**Finding the biaxial strain in the (0001) plane that gives GaIn3Se4 (P3m1) its wanted minimum direct gap**

The task: find the biaxial strain in the (0001) plane that gives GaIn3Se4 (P3m1) a minimum direct gap of 1.34 eV, within 0.03 eV. We use HSE06@PBE in GPAW. PBE+D3(BJ) provides the relaxed crystal structures that these calculations start from. The available runs use -2, -1, 0 and +1 %, and nothing lies in between.

We start at 0 % and obtain 0.95 eV. This is too low, and a single run does not show which way to go. A second run at +1 % gives 0.73 eV. A linear estimate from the last two runs puts the target near −1.8 %. We run the nearest available setting, −2 %, and obtain 1.36 eV. The result falls within the tolerance, which completes the search.

All runs from the steps above appear in the table below, in the sequence in which they take place.

```json
[
  {"strain (%)": 0, "minimum direct gap (eV)": 0.95},
  {"strain (%)": 1, "minimum direct gap (eV)": 0.73},
  {"strain (%)": -2, "minimum direct gap (eV)": 1.36}
]
```